### A target band gap among crystals that contain antimony

This search looks through 11 crystals that contain antimony for a band gap of 0.723 eV, within 0.050 eV. I ran r2SCAN+D3(BJ) calculations in the unnamed plane-wave code for one candidate after another.

For each candidate, the formation energy from earlier calculations is as follows.

| candidate | structure | formation energy (eV/atom) |
|---|---|---|
| AlGa2In3Sb6 | Cm | -0.188 |
| Bi2Sb4Te9 | Cm | -0.176 |
| MgSb2O6 | P4_2/mnm | -2.005 |
| Hf2AlPt2Sb | I-42d | -1.099 |
| ScSbTe2Se | R3m | -0.811 |
| Al2Ga2GeSb2Te | C2 | -0.221 |
| Mg2Bi3SbO12 | Cmm2 | -1.572 |
| Sb4Te3S3 | P2/m | -0.185 |
| AlGa2In3Sb6 | C2 | -0.200 |
| InAu3Sb2 | I4/mmm | -0.086 |
| Y2Bi2SbCl | P3m1 | -0.695 |

For crystals that contain antimony, earlier results show that a higher formation energy mostly goes with a smaller band gap, and I choose the next candidate on that basis. My first calculation was for MgSb2O6. It gave 2.206 eV. Since the value exceeds the target, I took Y2Bi2SbCl, whose formation energy is higher at -0.695 eV/atom. The result was 0.000 eV. A straight line through the last two results puts the target at a formation energy of about -1.124 eV/atom. Of the remaining candidates, Hf2AlPt2Sb comes nearest (-1.099 eV/atom), and it gave 1.172 eV. From a straight line through the last two results, the target lies at a formation energy of about -0.944 eV/atom. The run for ScSbTe2Se, the nearest remaining candidate at -0.811 eV/atom, gave 1.131 eV. None of the candidates met the target of 0.723 eV. From the search rule and the results of four runs, I expect the wanted crystal to have a formation energy between -0.811 eV/atom and -0.695 eV/atom. No untried candidate lies in that interval. My closest result is 1.131 eV, for ScSbTe2Se.